### Crystals that contain aluminium with a chosen band gap

Using GPAW with HSE06@PBE, the band gap is calculated for one of 11 crystals that contain aluminium after another, until one comes within 0.2 eV of 2.3 eV. All calculations start from structures that had already been relaxed with r2SCAN. The table below gives the known mean atomic mass for each candidate.

```
candidate            mean atomic mass (u)
LuAl4In3O12 (R3)                     41.0
GaAlN2 (Pca2_1)                      31.2
Al3Ga3Sb4As2 (Pmm2)                  77.2
Al3Ga2P5 (Cm)                        37.5
Al2GaB3N6 (P31m)                     20.0
AlAsO4 (P3_121)                      27.7
AlGa2InAs4 (P-42m)                   72.6
Al3Ga2InP6 (P31m)                    43.4
Al3Sb2As (Cc)                        66.6
Li3Al2GaO6 (C2/m)                    20.0
CaZrAl2O6 (R32)                      28.1
```

Earlier results for crystals that contain aluminium show that those with a higher mean atomic mass mostly have a smaller band gap, which helps guide the choice.

Starting with AlAsO4, the calculation gives 6.2 eV. Too high. Moving to a higher mean atomic mass, the next choice is Al3Sb2As (66.6 u), which yields 1.8 eV. That is below the target. Next comes LuAl4In3O12, with a lower mean atomic mass of 41.0 u, and it gives 4.3 eV. Since the result is above the target, a crystal with a higher mean atomic mass comes next. Al3Ga2InP6, at 43.4 u, gives 2.3 eV. This crystal is within the tolerance, and the search is complete.